This section records a search among 13 crystals that contain yttrium for one with a density of 4.63 g/cm³, within 0.20 g/cm³. Each candidate was calculated in turn with PBE in CP2K 2026.2.

I already had the mean atomic mass for each candidate, as given below.

```
candidate,mean atomic mass (u)
YAu (CsCl type),142.94
YNbSe2O2 (P-4m2),61.96
LaYZr2O7 (Imma),47.48
YScTa2Ga4As4 (C222),89.53
YGa3InN5 (Imm2),48.29
YPS4 (I-4),41.35
LuYSi2O7 (C2),39.28
YTaO4 (Cmmm),55.64
YAl3N4 (C2/m),28.23
Y3GaO6 (R3),43.24
LuYMg (C2),96.06
YAl3N4 (R-3m),28.23
RbYTeO (Pmm2),79.49
```

For crystals that contain yttrium, earlier results indicate that a higher mean atomic mass mostly goes with a higher density, and I chose the candidates with this in mind. A first run for YGa3InN5 gives 6.91 g/cm³. That is too high, so I turned next to a crystal with a lower mean atomic mass: YAl3N4 (C2/m), whose mean atomic mass is 28.23 u. It gives 4.58 g/cm³. This crystal is the one I was looking for.